This memo describes a search for the strain along the line at right angles to a shortest lattice vector under uniaxial stress at which ZrSe2 (single layer) has a minimum direct gap of 1.73 eV, with a tolerance of 0.02 eV. The calculations use HSE06@PBE in GPAW 26.7.0. All crystal structures had been relaxed with PBEsol before the present calculations were made. Calculations are available only at the following settings: 0, +1.5, +3 and +6 %.

An initial run is made at 0 % and gives 2.14 eV. With the first run at the limit of the range giving too high a value, the remaining settings all lie on one side of it. Of these, +1.5 % is taken next. The result is 2.03 eV. From a straight line through the previous two points, the target should be reached at roughly +5.6 %. The next run, at +6 %, gives 1.73 eV. This satisfies the tolerance, and the search is concluded.